I want to find which of the 9 crystals of the WC type reaches a density of 16.699 g/cm³, within 0.400 g/cm³. To answer this I calculate one candidate at a time with revPBE in GPAW 26.7.0.

The table below gives the known mean atomic mass of each candidate.

| candidate | mean atomic mass (u) |
|---|---|
| AlRu | 64 |
| AlPt | 111 |
| NbP | 62 |
| RuRe | 144 |
| TaN | 97 |
| HfS | 105 |
| YTe | 108 |
| VAl | 39 |
| AlCo | 43 |

For crystals of the WC type, earlier results link a higher mean atomic mass to a higher density in most cases. That guided which candidate I took.

1. The first candidate is YTe, with a density of 5.981 g/cm³.
2. That is too low, so the next candidate should have a higher mean atomic mass. I chose RuRe, whose mean atomic mass is 144 u. It gives 16.543 g/cm³.

This crystal meets the criterion, so I stopped after two runs.